This section describes a search among 9 crystals of the WC type for a density of 7.3 g/cm³, with a tolerance of 0.4 g/cm³. Calculations are performed with SCAN in GPAW, one candidate at a time. The mean atomic mass of each candidate is already known and is listed in the following table.

| candidate | mean atomic mass (u) |
|---|---|
| NbP | 61.94 |
| IrRu | 146.64 |
| MgAl | 25.64 |
| NbN | 53.46 |
| RhRu | 101.99 |
| MoP | 63.46 |
| CuIr | 127.88 |
| TaP | 105.96 |
| WP | 107.41 |

Among crystals of the WC type, earlier results show that the density is mostly higher where the mean atomic mass is higher. The candidates are chosen with this in mind.

A first calculation is made for NbP, yielding 6.5 g/cm³.

A higher mean atomic mass is sought in the next candidate because the last result lies below the target. This leads to MoP, with 63.46 u, which gives 7.4 g/cm³.

This crystal is therefore accepted as the one looked for, and the search is concluded.